Which of 9 crystals of space group Imm2 that contain nitrogen had a maximum zone-centre phonon frequency without LO shift of 548.2 cm⁻¹, within 30.0 cm⁻¹? We calculated one candidate after another with r2SCAN in VASP.

The known mean atomic mass of all candidates is given below.

| candidate | mean atomic mass (u) |
|---|---|
| AgNO2 | 38.5 |
| P3N5 | 20.4 |
| GaIn2N3 | 56.9 |
| B3PN2 | 15.2 |
| Ga3AsPN | 54.8 |
| GaIn2SbN2 | 74.9 |
| Al3AsPN | 33.5 |
| In3AsPN | 77.4 |
| KNO2 | 21.3 |

For crystals of space group Imm2 that contain nitrogen, a higher mean atomic mass had mostly come with a lower maximum zone-centre phonon frequency without LO shift in earlier results, so the search followed that trend.

The first candidate was B3PN2, with a maximum zone-centre phonon frequency without LO shift of 1012.1 cm⁻¹. Since the result was too high, we chose AgNO2, with a higher mean atomic mass of 38.5 u. It gave 1320.8 cm⁻¹. Contrary to the rule of thumb, AgNO2 took the result further from the target. The mean atomic mass alone did not decide the outcome, and we continued. To bring the value down, we picked In3AsPN, with a higher mean atomic mass of 77.4 u, and obtained 409.4 cm⁻¹. A linear estimate from the last two results gave a mean atomic mass of about 71.5 u. The closest remaining candidate was GaIn2SbN2 (74.9 u), which gave 539.5 cm⁻¹. This was the crystal the search had been looking for, found after four runs.